The search seeks, among 11 point defects in crystals that contain ruthenium, one with a defect formation energy of 7.08 eV to within 0.10 eV, calculating each candidate in turn with PET-OMat-S in UPET. The table lists the maximum shift of a host atom of each candidate as obtained in earlier calculations.

| candidate | crystal structure | defect | max. shift of a host atom (Å) |
|---|---|---|---|
| ThRu2 | I4_1/amd | Th-on-Ru antisite, +1% biaxial strain in the (001) plane, cell of 24 atoms | 0.2 |
| Pt2Ru | Immm | Pt-on-Ru antisite, cell of 27 atoms | 0.1 |
| TaRuN | P4/nmm | Ru-on-Ta antisite, cell of 24 atoms | 0.3 |
| Ru | fcc | Ru interstitial, cell of 28 atoms | 1.1 |
| ZrRu | CsCl type | Zr-on-Ru antisite, cell of 32 atoms | 0.1 |
| Al4Co3Ru | P4/mmm | Co-on-Al antisite (8-fold site), cell of 32 atoms | 0.0 |
| Nb7Ru | I4/mmm | Nb vacancy (site 3 of 3), cell of 31 atoms | 0.1 |
| Ru5Si3 | Pbam | Ru vacancy (next to 8 Ru and 6 Si), cell of 31 atoms | 0.2 |
| RuSb2 | Pnnm | Ru vacancy, cell of 23 atoms | 0.1 |
| IrRu | R-3m | Ru-on-Ir antisite, cell of 32 atoms | 0.0 |
| RuMoP | P-62m | Ru-on-Mo antisite, cell of 27 atoms | 0.0 |

Among point defects in crystals that contain ruthenium, a larger maximum shift of a host atom has mostly gone with a higher defect formation energy in earlier results. The choice of candidates follows this rule. Starting with the Ru-on-Ir antisite in IrRu, the result is 0.09 eV. Too low, so the search turns to a larger maximum shift of a host atom, choosing the Ru interstitial in Ru (1.1 Å), which gives 7.05 eV. This crystal is therefore the one sought, and the search ends.